Calculations with PBEsol in VASP 6.6.1 are used to determine the strain along [100] under uniaxial stress at which the density of Y5Mo2O12 (C2/m) comes to 5.52 g/cm³, within a tolerance of 0.01 g/cm³. A run is possible at each of -1.5, 0, +1.5 and +3 %, and these are the only settings we can use.

The first run, at 0 %, gives 5.59 g/cm³. The result up to this point is too high. It is known that stretching a crystal usually lowers its density, so the setting has to be shifted accordingly, and with +3 % the calculation gives 5.52 g/cm³. The result is close enough to the target value of 5.52 g/cm³ to fall within the tolerance, and the search is complete after two runs.